**Determination of the share of Zr replaced by Hf at which ZrPI (P3m1) attains a specified volume per atom**

The aim is a volume per atom of 26.15 Å³ (tolerance 0.01 Å³) for ZrPI (P3m1), to be reached by adjusting the share of Zr replaced by Hf. All runs are carried out with the unnamed plane-wave code at the PBE+D3(BJ) level. The available settings are restricted to 0, 25, 50, 75 and 100 %.

A first calculation is made at 50 %, with the result 26.24 Å³. As the result is too high and a single run does not indicate the direction, a second calculation is performed at 75 %, yielding 26.20 Å³.

Since the target was approached but not reached, the search is continued to 100 %, where 26.15 Å³ is obtained. The result agrees with the target, 26.15 Å³, to within the tolerance. The search is therefore stopped.